At which biaxial strain in the (001) plane does the mean nearest-neighbour distance of BaCaTi2O6 (P4/mmm) reach 2.103 Å, within 0.001 Å? We answer this with PBEsol calculations in the unnamed code. The choice of setting is limited to 0, +0.5, +1 and +1.5 %.

The first run, at 0 %, gives 2.096 Å. The last result is too low, and stretching a crystal usually moves its atoms apart. The next setting is +0.5 %. It yields 2.099 Å. A straight line through the last two runs reaches the target at about +1.17 %. The nearest available setting is +1 %. It gives 2.103 Å. That is close enough to 2.103 Å. No further runs are needed.